The task is to find the pressure at which the volume per atom of In2Ag3Au (P-6m2) reaches 17.90 Å³, within 0.06 Å³. This is determined by calculations with PBEsol in VASP 6.6.1. Settings other than 0, 2, 4 and 8 GPa cannot be run.

At 0 GPa, the calculated value is 18.51 Å³. Given that the present value is too high and that pressure lowers the volume per atom, the appropriate next setting is 2 GPa. It gives 18.17 Å³. A straight line through the last two runs reaches the target at about 3.6 GPa. The nearest available setting is 4 GPa, which gives 17.87 Å³. The result is within the tolerance, so no further runs are needed. Total: three runs.

All runs are summarised below in the order of execution.

```
pressure (GPa)  volume per atom (Å³)
0                              18.51
2                              18.17
4                              17.87
```